Among 8 crystals of space group P-43m, one with an elastic constant C44 of 155.7 GPa, within 4.0 GPa, was sought. Each candidate was calculated in turn with PET-MAD-S 1.6 in UPET. For each candidate, the mean nearest-neighbour distance from earlier calculations is given here.

```json
[
  {"candidate": "Zr4PdPt3Ge4", "mean nearest-neighbour distance (Å)": 2.6691},
  {"candidate": "Mg3ZnSe4", "mean nearest-neighbour distance (Å)": 2.5116},
  {"candidate": "InB3Sb4", "mean nearest-neighbour distance (Å)": 2.3947},
  {"candidate": "TiAl3N4", "mean nearest-neighbour distance (Å)": 1.9127},
  {"candidate": "Cd4SeS3", "mean nearest-neighbour distance (Å)": 2.5627},
  {"candidate": "Zr4GeC3", "mean nearest-neighbour distance (Å)": 2.2684},
  {"candidate": "NaAg3I4", "mean nearest-neighbour distance (Å)": 2.8777},
  {"candidate": "GaB3P4", "mean nearest-neighbour distance (Å)": 2.0463}
]
```

In earlier results for crystals of space group P-43m, those with a larger mean nearest-neighbour distance mostly had a lower elastic constant C44, and this trend guided the search.

The search started from Cd4SeS3, which gave 22.1 GPa. Since the value was too low, TiAl3N4 was calculated next, as its mean nearest-neighbour distance of 1.9127 Å was smaller. The result was 155.5 GPa. With this, the crystal matching 155.7 GPa had been found, after two runs.